Aim: find which of 11 crystals that contain oxygen has an effective electron mass of 0.51 mₑ, within 0.04 mₑ. The effective electron mass is calculated with SCAN in VASP 6.6.1, one candidate at a time. These calculations start from structures relaxed with another method, r2SCAN.

For each candidate, earlier calculations provide the band gap. These values are listed below.

| candidate | band gap (eV) |
|---|---|
| SiGeO4 (Pmma) | 4.688 |
| MgAl2SnO6 (R32) | 2.221 |
| HfCd4SnO8 (P2/m) | 1.415 |
| SiGeO4 (P2_1/c) | 3.802 |
| ZrHfGe2O8 (Amm2) | 1.503 |
| SiGeO4 (P-3m1) | 4.673 |
| Sr2SiGeO6 (P4/mmm) | 1.764 |
| ScH3C3O6 (R3m) | 4.063 |
| HfAl2MoO8 (Cm) | 1.780 |
| Hf3SnO8 (P-4m2) | 3.238 |
| NbCrO4 (Cmcm) | 2.098 |

Among crystals that contain oxygen, a larger band gap mostly goes with a larger effective electron mass, according to earlier results. We use this to choose the next candidate. The search starts with Sr2SiGeO6. Result: 0.26 mₑ. The result is too low. Next is a crystal with a larger band gap: MgAl2SnO6, with 2.221 eV. It gives 0.36 mₑ. A linear estimate places the target near a band gap of 2.907 eV. The next candidate is Hf3SnO8 (3.238 eV), the closest of those remaining, with a result of 0.46 mₑ. A straight line through the last two results puts the target at a band gap of about 3.746 eV. Closest among those left is SiGeO4 (P2_1/c) (3.802 eV), which gives 0.38 mₑ. The result of SiGeO4 (P2_1/c) contradicts the rule of thumb. It lies further from the target. The band gap is not the only factor. The search goes on. We are below the target, and a crystal with a larger band gap comes next: SiGeO4 (P-3m1), at 4.673 eV. Its result is 0.50 mₑ. This is the crystal we were looking for. No further candidate is needed.